# Finding a crystal with a given minimum direct gap among sheets that contain molybdenum

Here we search 8 sheets that contain molybdenum for one whose minimum direct gap comes to 1.805 eV within 0.020 eV. Calculations with PW91 in GPAW are run for one candidate at a time. The following table gives, for each candidate, the mean nearest-neighbour distance found in earlier calculations.

| candidate | mean nearest-neighbour distance (Å) |
|---|---|
| W3MoS8 | 2.418 |
| MoSeS | 2.459 |
| Mo2Te3S | 2.573 |
| W3MoO8 | 2.041 |
| W3MoTe8 | 2.734 |
| MoS2 | 2.414 |
| MoSe2 | 2.542 |
| W3MoSe8 | 2.546 |

A useful guide here comes from earlier results for sheets that contain molybdenum. In these, a larger mean nearest-neighbour distance is mostly found together with a smaller minimum direct gap, and we chose candidates accordingly.

First we calculate MoSeS, which gives 1.537 eV.

That lies below the target, so we move to MoS2, which has a smaller mean nearest-neighbour distance of 2.414 Å. The calculation gives 1.648 eV.

This is too low, so we next take a crystal with a smaller mean nearest-neighbour distance: W3MoO8, whose mean nearest-neighbour distance is 2.041 Å. It gives 1.803 eV.

This is the crystal we were looking for, so the search ends here after three runs.